# Tuning the mean nearest-neighbour distance of FeNiPt2 (P4/mmm) by strain along [001] under uniaxial stress

This entry seeks the strain along [001] under uniaxial stress at which FeNiPt2 (P4/mmm) has a mean nearest-neighbour distance of 2.640 Å. A deviation of 0.002 Å is accepted. The runs use PBEsol in VASP 6.6.1. The permitted settings are -2, -1, 0, +1 and +2 %. Runs at other settings are not possible.

The search starts at 0 %. The value there is 2.631 Å. The result up to now is too low. The relevant fact is that stretching a crystal usually moves its atoms apart. This points toward +2 %. At +2 % the value is 2.648 Å. The last two runs define a straight line. It meets the target at about +1.1 %. At +1 %, the nearest setting, the value is 2.639 Å. The tolerance is met. The search is complete after three runs.